I used PET-OMAD-S in UPET to find which of 11 crystals that contain strontium reaches a volume per atom of 12.53 Å³. The tolerance was 0.70 Å³, and each run covered one candidate.

For all candidates, the mean atomic mass is known beforehand:

| candidate | structure | mean atomic mass (u) |
|---|---|---|
| SrAg2As2 | I4/mmm | 90.64 |
| SrZrO3 | Amm2 | 45.37 |
| Sr2TiNbO6 | P4/mmm | 41.20 |
| Sr3CaZn2N4 | Amm2 | 48.97 |
| Sr3Ca4La | Im-3m | 70.26 |
| RbSrLaTeO6 | F-43m | 53.56 |
| BaSrTi2O6 | Pm | 41.67 |
| SrIn2 | P6/mmm | 105.75 |
| Sr2CaMgCu4P4 | C2/m | 51.48 |
| Sr5CaBi2N2 | I4/mmm | 92.42 |
| Sr2HN | R-3m | 47.56 |

The choice was guided by earlier results for crystals that contain strontium. In those, a higher mean atomic mass mostly came with a larger volume per atom.

1. I started with Sr2CaMgCu4P4, which gives 18.17 Å³.
2. That is too high. So the next candidate has a lower mean atomic mass: Sr2TiNbO6, at 41.20 u. It gives 12.42 Å³.

This is the one. The search among the crystals stops here.